# Searching among crystals that contain niobium for a given mean nearest-neighbour distance

The goal is a crystal with a mean nearest-neighbour distance of 2.644 Å, within 0.030 Å, from among 14 crystals that contain niobium. Each candidate is computed separately using WC in SIESTA.

Listed below is the mean atomic mass, already available, for each candidate.

\begin{tabular}{lr}
\hline
candidate & mean atomic mass (u) \\
\hline
NbCrW2C4 (Pmm2) & 70 \\
LiNb2AgO6 (R3) & 40 \\
TaNb3 (Fm-3m) & 115 \\
TaNbAg2O6 (R-3) & 59 \\
Nb5Ag3 (C2/m) & 99 \\
TaNbP2 (Imm2) & 84 \\
NbWC (P3m1) & 96 \\
Li2TaNbO6 (R-3) & 38 \\
TaNb3O8 (C222) & 49 \\
KNbO3 (R3m) & 36 \\
HfNb7N8 (Cmmm) & 59 \\
NbN (rock salt) & 53 \\
Sr2ScNbO6 (Amm2) & 41 \\
SrHfNbPbO6 (F-43m) & 66 \\
\hline
\end{tabular}

In earlier results for crystals that contain niobium, the mean atomic mass and the mean nearest-neighbour distance mostly rise together: a higher mean atomic mass comes with a larger mean nearest-neighbour distance. The search uses this.

NbWC is calculated first and gives a mean nearest-neighbour distance of 2.140 Å. The value lies below the target. Next comes TaNb3, which has a higher mean atomic mass, namely 115 u, and gives 2.844 Å. To bring the value down, a candidate with a lower mean atomic mass is taken: Nb5Ag3, at 99 u. The result is 2.648 Å. This crystal fulfils the condition. The search ends after three runs.